Which of 8 films that contain oxygen has an ionisation energy of 4.61 eV, within 0.20 eV? The ionisation energy is calculated with vdW-DF-C09 in SIESTA, one candidate at a time. Structures were relaxed beforehand with r2SCAN.

For each candidate, the band gap from earlier calculations is as follows.

| candidate | crystal structure | film | band gap (eV) |
|---|---|---|---|
| TaAlO4(110) | I4_1md | 4.6 Å | 3.936 |
| HfSiO4(110) | I4_1/amd | 9.3 Å | 4.435 |
| CaLaAlO4(100) | I4mm | 5.6 Å | 2.192 |
| HfSnO4(010) | Pnc2 | 4.9 Å | 2.247 |
| MgO(11-20) | wurtzite | 5.0 Å | 2.822 |
| Y2HfO5(001) | Cmcm | 5.4 Å | 2.793 |
| SrHfO3(100) | Pnma | 5.8 Å | 3.352 |
| LiInSi2O6(001) | C2/c | 10.1 Å | 1.476 |

Earlier results for films that contain oxygen show that those with a larger band gap mostly have a higher ionisation energy. This guides the choice here.

The search starts with Y2HfO5(001), which gives 3.91 eV.

That is too low, so a crystal with a larger band gap is next: SrHfO3(100), at 3.352 eV. It gives 4.66 eV.

This is the crystal the search was for, and no further candidate is checked.